## Target volume per atom of Zr3HfO8 (Amm2): determination of the required pressure

For Zr3HfO8 (Amm2), the pressure giving a volume per atom of 10.66 Å³ within 0.04 Å³ is located with PBE calculations in VASP. Only 0, 5, 10 and 15 GPa are supported as settings for new runs.

At 0 GPa, a value of 11.47 Å³ is obtained.

It is known that pressure lowers the volume per atom. With the current value too high, 5 GPa was therefore chosen next, and 11.15 Å³ was obtained.

A linear estimate from the last two runs puts the target near 12.7 GPa. At 15 GPa, the closest setting available, 10.64 Å³ is obtained.

Since the target is reached within the tolerance, the search is complete.